The biaxial strain in the (110) plane at which the phonon-limited hole mobility at 300 K normal to the strained plane of Si (diamond) equals 254.7 cm²/(V s), to within 100.0 cm²/(V s), is found by calculations in Quantum ESPRESSO 7.5 with PBEsol. The mobility also draws on other calculations: HSE06 bands from VASP, and GGA electron–phonon couplings from Quantum ESPRESSO. The calculations are restricted to the settings -1, 0, +1 and +2 %.

The search begins at 0 %, where the value is 554.9 cm²/(V s).

This is too high. One run does not show which way to go, so a second run is made at +2 %. It gives 3610.2 cm²/(V s).

Wrong direction. The next run, at -1 % on the other side, gives 271.9 cm²/(V s).

The result lies within the tolerance, and the search stops here, after three runs.

The table below collects every run described so far, in the sequence in which they were performed.

| strain (%) | phonon-limited hole mobility at 300 K normal to the strained plane (cm²/(V s)) |
|---|---|
| 0 | 554.9 |
| 2 | 3610.2 |
| -1 | 271.9 |